The search looks among 11 crystals that contain indium for one with a formation energy of -2.6097 eV/atom ± 0.0700 eV/atom. Candidates are calculated one by one with PBE in the unnamed code.

Values of volume per atom from earlier calculations are available for all candidates and are shown in the following table.

```
candidate,volume per atom (Å³)
MnGaInO4 (R3m),12.507
Ga3InSb4 (Amm2),31.621
InAgSnO4 (Pmc2_1),13.755
AlInTe2 (R-3m),29.188
Ta4InTe4Se4 (F-43m),26.845
InSb7 (Im-3m),27.293
AlGa2InP4 (Pm),22.202
InCoAgSb (Pmn2_1),20.363
Sc3GaIn2N6 (C2/m),11.782
GaInAs2N4 (P3m1),14.249
Sc2Al4GaInO12 (P-1),10.760
```

Among crystals that contain indium, a larger volume per atom has mostly gone with a higher formation energy in earlier results, and the search uses this as a guide.

For Ta4InTe4Se4, the first candidate, the formation energy comes out at -0.5467 eV/atom. That is too high, so a crystal with a smaller volume per atom comes next: Sc2Al4GaInO12, with a volume per atom of 10.760 Å³. It gives -2.5948 eV/atom. This crystal fits the requirement within the tolerance, which completes the search after two runs.